Here the question is which crystal among 16 crystals that contain tungsten reaches a density of 9.24 g/cm³, within 0.20 g/cm³. We calculate the density candidate by candidate with r2SCAN+rVV10 in VASP.

For each candidate we already know the mean atomic mass, as listed below.

| candidate | mean atomic mass (u) |
|---|---|
| NbWTe2Se2 (P3m1) | 115.0 |
| WTeS (P6_3mc) | 114.5 |
| WMoSe4 (P-6m2) | 99.3 |
| WSnSe2S2 (P-3m1) | 87.4 |
| ReWTe4 (P-3m1) | 146.7 |
| WSnS4 (P-6m2) | 71.8 |
| HfWO5 (I4mm) | 63.2 |
| VWMo2S8 (Pmm2) | 56.9 |
| TiWGe (R3m) | 101.4 |
| WMoSe4 (P2_1/m) | 99.3 |
| TaWMo2Si8 (Cmm2) | 65.1 |
| PtWSe4 (P2/m) | 115.8 |
| TaWSe2S2 (P-6m2) | 97.8 |
| Ba2ZnWO6 (Fm-3m) | 62.0 |
| W4Te7Se (Pm) | 142.3 |
| Ti3WSi4 (Pmmm) | 55.0 |

For crystals that contain tungsten, earlier results suggest that a higher mean atomic mass mostly goes with a higher density. This trend helps us decide which candidate to try next.

1. The calculation for WMoSe4 (P-6m2), our first candidate, yields 7.97 g/cm³.
2. Too low. A crystal with a higher mean atomic mass should bring us closer, so we try PtWSe4 with 115.8 u, which gives 8.78 g/cm³.
3. That falls short of the target, so we move to W4Te7Se, which has a higher mean atomic mass of 142.3 u. The calculation gives 9.37 g/cm³.

With this result the search is over, because this crystal is the one being sought.